**Controlling the in-plane stress of InP (zinc blende) through the biaxial strain in the (001) plane**

Which biaxial strain in the (001) plane brings the in-plane stress of InP (zinc blende) to −1.4 GPa, within 0.3 GPa, was established by successive PBE+D3(BJ) calculations with CP2K. Only the settings -3, -1.5, +1.5 and +3 % can be examined, as the runs are restricted to these values.

A first run at +1.5 % produces 1.2 GPa. Because more stretching needs more tensile stress, a result that is too high points to the side of the range where −1.5 % lies, and the run at that setting gave −1.3 GPa. This lies within the tolerance, and the search ended there.